So here's the problem: of 11 films with (110) faces, which one has an electron affinity of 4.03 eV, to within 0.10 eV? We'll compute the electron affinity one candidate at a time, with LAK in VASP. One thing to keep in mind: the structures were relaxed beforehand with a different method, PBE.

So before starting, here is the band gap of each candidate, as found in earlier calculations.

| candidate | crystal structure | film | band gap (eV) |
|---|---|---|---|
| SrTe(110) | rock salt | 11.9 Å | 1.8 |
| Na2HgO2(110) | – | 7 Å, Hg at the surface | 2.4 |
| InAgSe2(110) | I-42d | 4.4 Å | 2.2 |
| KNaCl2(110) | – | 8 Å, K at the surface | 5.1 |
| LiSi2N3(110) | Cmc2_1 | 13.8 Å | 4.3 |
| Na6HgPb2O6(110) | – | 7 Å, Pb at the surface | 1.4 |
| Ga3B2N5(110) | – | 8 Å, B at the surface | 1.5 |
| PbS(110) | rock salt | 10.6 Å | 0.4 |
| Al2Ga3N5(110) | – | 8 Å, Al at the surface | 2.0 |
| YScInN3(110) | – | 10 Å, Y at the surface | 1.2 |
| Ge5Sn(110) | C2/m | 7.9 Å, H-capped | 1.8 |

Among films with (110) faces, a larger band gap has mostly gone with a smaller electron affinity in earlier results, so we can use the band gap as a guide.

For the first run we take LiSi2N3(110) and get 1.48 eV.

Too low. We go to a smaller band gap and take YScInN3(110), whose band gap is 1.2 eV. That gives 2.75 eV.

The value is below the target, so we move to PbS(110), with its smaller band gap of 0.4 eV. It gives 4.10 eV.

Since the result is within the tolerance of the target value, this is the crystal we wanted.